Finding the thickness of a film with (10-10) faces that gives AlInCu2O4 (P-3m1) the minimum direct gap we want

The question here is at which thickness of a film with (10-10) faces the minimum direct gap of AlInCu2O4 (P-3m1) reaches 1.1 eV, within 0.1 eV. We'll answer it with PBE calculations in the unnamed plane-wave code. We can only run it at 5.4, 8.1, 10.8 and 13.5 Å, so those are the settings to pick from.

At 10.8 Å, the result is 0.8 eV. We're under the target. To see which way things go, we try 5.4 Å, and that gives 1.1 eV. That lands inside the tolerance around the target of 1.1 eV, so we stop.